Question: at which biaxial strain in the (11-20) plane does the minimum direct gap of CdS (NiAs type) reach 0.447 eV, within 0.010 eV? I answer it with PBE calculations in ABINIT. I can only run the calculations at 0, +1, +2 and +3 %.

Run 1, at 0 %, gives 0.541 eV.

My first run was at one end of the range of settings, and its value came out too high. That leaves only settings on one side, so I ran +2 % next. It gives 0.369 eV.

Taking the last two points as a straight line puts the target at roughly +1.1 %, so I go to +1 %, the nearest setting. It gives 0.450 eV.

Close enough to 0.447 eV. I stop the search after three runs.